## Finding the shear strain between [010] and [100] that gives Si4GeSn2C5 (Cm) the wanted band gap

I want to know at which shear strain between [010] and [100] the band gap of Si4GeSn2C5 (Cm) comes to 0.245 eV, within 0.008 eV. To find out, I run r2SCAN calculations in GPAW 26.7.0. For this question, I am limited to 0, +2.25, +4.5 and +6.75 %.

At 0 % the calculation gives 0.207 eV. The first run sat at one end of the available settings and fell short. That leaves me settings on one side only. The next is +2.25 %, and it gives 0.221 eV. From the last two runs, a straight line suggests about +6.1 %. I take +6.75 %, the nearest available setting, which gives 0.288 eV. If I draw a straight line through the last two results, it meets the target near +3.9 %. I run the closest available setting, +4.5 %, and obtain 0.261 eV. The search ends without a match. +2.25 % and +4.5 % are neighbouring settings whose results bracket 0.245 eV, yet both miss the tolerance. I report +4.5 % as the closest, at 0.261 eV, and a linear interpolation puts the target near +3.6 %.